Calculations with MACE-MPA-0 in MACE are used to establish the pressure that gives Ta3Al3C5 (P6_3/mmc) a change in volume per atom of −6.71 %, to within 0.20 %. The available settings are restricted to 5, 10, 15 and 20 GPa.

The initial run is carried out at 15 GPa and gives −5.17 %. The value is above the target, and the direction of change is not yet known, so 5 GPa is tried next. It gives −1.90 %. On a straight line through the last two results the target lies near 19.7 GPa. This is approximated by 20 GPa, which gives −6.58 %. With this result inside the tolerance, the search is complete after three runs.